I ask which of 13 crystals of space group R-3m has a density of states near the Fermi level of 0.161 states/eV per atom, within 0.010 states/eV per atom, and calculate the density of states near the Fermi level for one candidate at a time with rVV10 in the unnamed code.

Each candidate's mean atomic mass is given below. These values are known before the search starts.

```
candidate    mean atomic mass (u)
Ga2TeSe2                       85
Ga2GeTe4                      103
Si2C3                          18
Ga3Ge2                         71
Ge2C3                          36
Zr2AlRh4Sb                     93
GeSb2Se4                       90
Ga2GeTe2Se2                    89
Hg2SeS                        128
Zr2AlRh4Pb                    104
Sb2As2S3                       70
Ga2Te2Se                       95
In3Ge2                         98
```

For crystals of space group R-3m, earlier results show that a higher density of states near the Fermi level mostly comes with a higher mean atomic mass. This guides my choice among the candidates.

A first calculation, for Ga2GeTe4, gives a density of states near the Fermi level of 0.430 states/eV per atom. Too high. I therefore pick Ge2C3, whose mean atomic mass is lower at 36 u, and obtain 0.160 states/eV per atom. This crystal meets the target of 0.161 states/eV per atom, so the search ends here.